Using G0W0@PBE in ABINIT 10.8.3, we searched for the biaxial strain in the (0001) plane at which the band gap of MoS2 (P6_3/mmc) equalled 1.06 eV within 0.02 eV. Before these calculations, the crystal structures had been relaxed with PBE+D3(BJ). Only 0, +1.2, +2.4 and +3.6 % were open to calculation, so the answer had to be chosen from among these values.

A first run was made at 0 %. It gave 1.26 eV. With the first run at the end of the available range and its result too high, every remaining candidate lay on one side. We took +1.2 % next and obtained 1.22 eV. The last step went the right way but not far enough, so the next run was made further on, at +2.4 %. It gave 1.07 eV. The value was within the tolerance of the target, which ended the search.